Which of 8 crystals that contain tantalum has a density of states near the Fermi level of 0.25 states/eV per atom, within 0.04 states/eV per atom? Calculations with r2SCAN in VASP answer this, one candidate at a time. The table below lists the mean atomic mass, already known, for each of the candidates.

```
candidate       mean atomic mass (u)
TiTaAl6 (Cmmm)                 48.84
TaSi2 (P6_222)                 79.04
HfTaC2 (P-6m2)                 95.87
Ta7Nb (Im-3m)                 169.94
TaNb (P4/nmm)                 136.93
TaMoC2 (R3m)                   75.23
TiTaC (R3m)                    80.28
TaAl3 (Cmmm)                   65.47
```

Earlier results for crystals that contain tantalum show that those with a higher mean atomic mass mostly have a higher density of states near the Fermi level as well, and this guides the choice among the candidates.

The search starts with TaMoC2, and the result is 0.60 states/eV per atom. Being too high, this points towards a lower mean atomic mass. The candidate TiTaAl6, with a mean atomic mass of 48.84 u, gives 0.27 states/eV per atom. The calculation for TiTaAl6 gives 0.27 states/eV per atom, which meets the target, so TiTaAl6 is the crystal sought.